### Screening crystals of space group I4/mmm that contain aluminium for a given elastic constant C44

Which of 8 crystals of space group I4/mmm that contain aluminium has an elastic constant C44 of 9 GPa, within 2 GPa? We calculate the elastic constant C44 one candidate at a time with EAM in LAMMPS. For each candidate, the volume per atom is known from earlier calculations and is shown below.

```
candidate,volume per atom (Å³)
Al4Pt,15.78
Al3Ag,16.72
AlPd7,14.94
AlAg8,16.99
AlCu8,11.97
ZrAl3,18.48
Al4CoNi2Pt,13.49
Al2CoNi,11.52
```

Earlier results for crystals of space group I4/mmm that contain aluminium show that those with a larger volume per atom mostly have a lower elastic constant C44. This guides the choice of candidates.

1. Starting with AlAg8, we obtain 45 GPa.
2. The result exceeds the target. We move to a larger volume per atom and take ZrAl3 (18.48 Å³), which yields 9 GPa.

That meets the target of 9 GPa within the tolerance. The search ends here, after two runs.